To find the pressure at which La2ScAlO6 (P4/mmm) has a lattice parameter a of 3.9058 Å (within 0.0020 Å), calculations were run with PBEsol using Quantum ESPRESSO 7.5. Within this data set, results can only be looked up at 0, 1.5, 3 and 6 GPa.

The first run, at 1.5 GPa, gives 3.9168 Å.

Because pressure usually shortens the lattice parameters, a value that is too high tells us which side to search next. The next setting is 3 GPa, with a result of 3.9066 Å.

Since this falls within the tolerance, the search is complete.